# Dependence of the density of Ti2V2Mn2FeCo (P4mm) on strain along [001] under uniaxial stress

For Ti2V2Mn2FeCo (P4mm), we seek the strain along [001] under uniaxial stress at which the density comes to 7.26 g/cm³ within 0.01 g/cm³, using PBEsol calculations in VASP 6.6.1. Calculations are available only at -2, -1, 0, +1 and +2 %, so the answer must be chosen from these settings.

Starting at 0 % gives 7.33 g/cm³. The value so far is too high. Since stretching a crystal usually lowers its density, the next run uses +1 %, which gives 7.30 g/cm³. A straight line through the last two runs reaches the target near +2.3 %. The nearest available setting, +2 %, gives 7.26 g/cm³. The target of 7.26 g/cm³ is thereby reached within the tolerance, after three runs in total.